### Formation energy of Si3GeO8 (P2/m) as a function of share of Si replaced by Sn

The aim is to find the share of Si replaced by Sn at which Si3GeO8 (P2/m) has a formation energy of -2.38 eV/atom within 0.07 eV/atom, using r2SCAN calculations in the unnamed code. Runs are available only at 0, 33.3, 66.7 and 100 %.

At 0 %, the starting point, the result is -2.59 eV/atom. A run at one limit of the range gave a value that is too low. The search can only move inward from there. Next comes 66.7 %, with a result of -2.01 eV/atom. From the last two runs, a straight line places the target at roughly 24 %, so the nearest available setting, 33.3 %, is run next and gives -2.26 eV/atom. Between the adjacent settings 0 % and 33.3 % the result crosses -2.38 eV/atom, yet neither run is within the tolerance. Of the two, 33.3 % is closer, giving -2.26 eV/atom. A linear estimate puts the crossing at about 21 %.